Which of 12 crystals that contain tin has an effective hole mass of 0.61 mₑ, within 0.06 mₑ? We calculate the effective hole mass for one candidate at a time, with r2SCAN in the unnamed plane-wave code.

The table below shows the band gap for each candidate, taken from earlier calculations.

```
candidate      structure  band gap (eV)
Mg2SnSe3           P-3m1            1.0
Ti2SnPb3O9            Cm            2.6
Si9GeSn2            Fmm2            0.4
GaAgSnS4             I-4            1.9
ZnSnP2             I-42d            1.3
BaTi2SnO7           Imma            1.7
Si2SnC            Pmn2_1            0.5
SnC                  R3m            1.0
GeSnO4              Cmmm            1.8
Zr2PtSnS8           C2/m            0.8
Si7Sn3               R3m            0.3
Zn4SiGeSn2O12         R3            2.5
```

Earlier data on crystals that contain tin show a trend. Those with a larger band gap mostly also have a larger effective hole mass. We let this trend guide the search.

Candidate one is SnC. The calculation gives 0.23 mₑ. The value falls short. We choose BaTi2SnO7, whose band gap of 1.7 eV is larger. The calculation yields 0.66 mₑ. This crystal meets the target. No further calculation is needed.